# Finding a target transverse speed of sound within crystals of the Cu3Au type that contain molybdenum

The question is which of 8 crystals of the Cu3Au type that contain molybdenum reaches a transverse speed of sound of 2.23 km/s, within 0.06 km/s. I compute the candidates one by one with MACE-MPA-0 in MACE. The table gives the mean nearest-neighbour distance of each candidate, taken from earlier calculations.

| candidate | mean nearest-neighbour distance (Å) |
|---|---|
| PtMo3 | 2.81 |
| Rh3Mo | 2.73 |
| AgMo3 | 2.82 |
| Fe3Mo | 2.54 |
| NiMo3 | 2.73 |
| Ru3Mo | 2.74 |
| PdMo3 | 2.81 |
| Co3Mo | 2.54 |

For crystals of the Cu3Au type that contain molybdenum, a larger mean nearest-neighbour distance has mostly gone with a lower transverse speed of sound in earlier results, and this guided my choice. I start with Fe3Mo, whose transverse speed of sound comes out at 2.59 km/s. Too high, so next comes Rh3Mo with a larger mean nearest-neighbour distance of 2.73 Å, giving 3.78 km/s. Contrary to the rule of thumb, Rh3Mo took the value further from the target. The mean nearest-neighbour distance clearly does not decide everything, and I go on. Since the value is above the target, I choose AgMo3, whose mean nearest-neighbour distance is larger at 2.82 Å. Its result is 2.21 km/s. The search ends with AgMo3, which gives 2.21 km/s, after three runs.